The task is set for PbCO3 (Pnma). At which thickness of a film with (001) faces does its band gap come to 3.14 eV, within 0.01 eV? Calculations with PBE in CP2K are used to answer this. Available settings: 4.3, 8.6, 12.8 and 17.1 Å. No other settings can be run.

The search is started at 17.1 Å. The result is 3.11 eV.

Too low a value was returned by the first run. That run had been made at an extreme setting. For this reason the remaining candidates all lie on one side, and 8.6 Å is taken next. The result is 3.14 eV. This lies within the tolerance of the target. The search is finished after two runs.